At what pressure does TiO2 (I4_1/amd) have a lattice parameter c of 9.32 Å, within 0.01 Å? PBEsol runs in Quantum ESPRESSO are used to find out. At 0, 2, 4 and 6 GPa a run is possible, and at no other setting.

Starting at 0 GPa yields 9.55 Å. The value so far is too high. Since pressure usually shortens the lattice parameters, the next setting is 2 GPa. It gives 9.48 Å. By a linear estimate, the target lies near 6.6 GPa. The next run uses the nearest setting, 6 GPa, and returns 9.32 Å. That is within the tolerance of the target, so the search ends.